## The maximum atomic spin moment of films that contain nickel: a targeted search

Which of 10 films that contain nickel has a maximum atomic spin moment of 3.63 μB, within 0.09 μB? The candidates are calculated one by one with LDA in FLEUR. All values refer to crystal structures that had been relaxed with PBEsol in an earlier step. The table below gives, for each candidate, the density of states near the Fermi level from earlier calculations.

\begin{tabular}{lrrr}
\hline
candidate & crystal structure & film & DOS within 0.2 eV of the Fermi level (states/eV per atom) \\
\hline
MnGaNi2(100) & I4/mmm & 7.5 Å & 0.76 \\
CoNiCu2(110) & Pmmm & 8.1 Å & 1.20 \\
Fe3NiPd(001) & – & 13 Å, Pd at the surface & 1.05 \\
Fe3Ni2(001) & Immm & 6.6 Å & 1.19 \\
Ni3Cu2(0001) & – & 10 Å, Cu at the surface & 1.33 \\
CoNi2(0001) & – & 12 Å, Ni at the surface & 1.33 \\
FeNi(110) & P4/mmm & 7.0 Å & 1.13 \\
Mn2Fe3Ni5(101) & – & 10 Å, Mn at the surface & 1.05 \\
NiPt(110) & P4/mmm & 7.6 Å & 1.83 \\
Fe3CoNi(001) & – & 13 Å, Co at the surface & 1.33 \\
\hline
\end{tabular}

Earlier results for films that contain nickel show that those with a higher density of states near the Fermi level mostly have a smaller maximum atomic spin moment. This guides the choice of candidates.

The search begins with FeNi(110), which gives 2.81 μB.

With the value too low, MnGaNi2(100) is chosen next for its lower density of states near the Fermi level of 0.76 states/eV per atom. Its result is 3.58 μB.

This crystal is therefore the one sought, and the search ends.